## Finding the pressure that gives Y2AlIn2N5 (Imm2) a set lattice parameter a

Find, with PET-MAD-S 1.6 in UPET 0.3.1, the pressure that gives Y2AlIn2N5 (Imm2) a lattice parameter a of 3.2325 Å within 0.0020 Å. Runs can be made at 0, 3, 6 and 9 GPa only.

First, at 0 GPa, the result is 3.2634 Å. Because pressure usually shortens the lattice parameters, a value that is too high calls for 3 GPa. Result: 3.2473 Å. A straight line through the last two runs reaches the target near 5.8 GPa. The nearest available setting, 6 GPa, gives 3.2324 Å. The result is close enough to 3.2325 Å, so the search is complete after three runs.